## Tuning ZrN (rock salt) to a wanted product of resistivity and mean free path by varying the pressure

At what pressure does ZrN (rock salt) reach a product of resistivity and mean free path of 6.496 ×10⁻¹⁶ Ω m², to within 0.006 ×10⁻¹⁶ Ω m²? Calculations with PBEsol in VASP 6.6.1 can settle this. You can't pick an arbitrary value here. Runs are possible only at 0, 2, 4, 6 and 8 GPa.

At 0 GPa the result is 6.589 ×10⁻¹⁶ Ω m².
Too high on the first try, and that try was already at one end of the range. So the remaining candidates all lie on one side, and the next run uses 2 GPa, giving 6.556 ×10⁻¹⁶ Ω m².
A straight line through the last two runs reaches the target at about 5.6 GPa. The nearest available setting is 6 GPa, which gives 6.492 ×10⁻¹⁶ Ω m².
The result is within the tolerance around the target, which ends the search after three runs.